**Search for a given electron affinity among films with (0001) faces that contain oxygen**

The aim is to identify, among 10 films with (0001) faces that contain oxygen, a crystal whose electron affinity is 6.308 eV within 0.200 eV. Calculations with PBEsol in VASP are performed on one candidate at a time. The atomic positions and cell shapes were taken from earlier relaxations carried out with PBE.

Previous calculations have established the band gap of each candidate, and these values are summarized in the table.

```
candidate,crystal structure,film,band gap (eV)
LiTaO3(0001),R-3,19.3 Å,4.4
ScInO3(0001),R-3,19.4 Å,2.7
SnO2(0001),P3_221,6.4 Å,1.4
Sc2O3(0001),R-3c,9.6 Å,4.1
SiO2(0001),P3_121,5.5 Å,3.4
Ge5S4O6(0001),–,"10 Å, S at the surface",1.1
Al2O3(0001),R-3c,8.7 Å,4.7
Rh2O3(0001),R-3c,18.7 Å,0.4
GeO2(0001),P3_221,5.8 Å,1.8
Y2O3(0001),R-3c,7.6 Å,2.7
```

In films with (0001) faces that contain oxygen, a larger band gap has usually been associated with a smaller electron affinity. This observation, limited to films with (0001) faces that contain oxygen, guides the order in which candidates are examined.

The initial candidate, SiO2(0001), gives a value of 4.906 eV.

Since the value falls short of the target, the search turns to a crystal with a smaller band gap, namely GeO2(0001) (1.8 eV). The result is 6.348 eV.

Accordingly, this is the crystal sought, and no further candidates need to be examined.